**Finding a crystal with a wanted effective hole mass among crystals of four elements**

Which of 11 crystals of four elements has an effective hole mass of 1.824 mₑ, within 0.060 mₑ? To find out, I calculated the effective hole mass of the candidates one at a time with MS2 in GPAW 26.7.0. All structures had first been relaxed with PBE, and the calculations were made on those. For each candidate, the band gap has been calculated previously and is given in the following table.

```
candidate         band gap (eV)
B3SbAsP (P3m1)             0.75
Ba2TiPbO6 (Amm2)           0.76
MgZnCdS3 (P3m1)            2.05
Al3BAs2P2 (Pmm2)           1.13
Sr3CaPtO6 (R-3c)           2.71
HfTi2SnO8 (Imm2)           2.22
AlGa5As3P3 (Pm)            1.46
MgZnCdSe3 (P3m1)           1.41
Ga4In4As3P5 (Cm)           0.70
MgZnCdTe3 (P3m1)           1.25
AlGa6As5P2 (Cm)            1.22
```

For crystals of four elements, earlier results indicate that the effective hole mass is mostly larger where the band gap is larger. The choice of candidates followed this.

1. Starting with MgZnCdTe3, I obtained an effective hole mass of 0.269 mₑ.
2. As the value was too low, I moved to Sr3CaPtO6, whose band gap of 2.71 eV is larger. It gave 1.783 mₑ.

That result identifies the crystal I was looking for, and no further candidates were examined.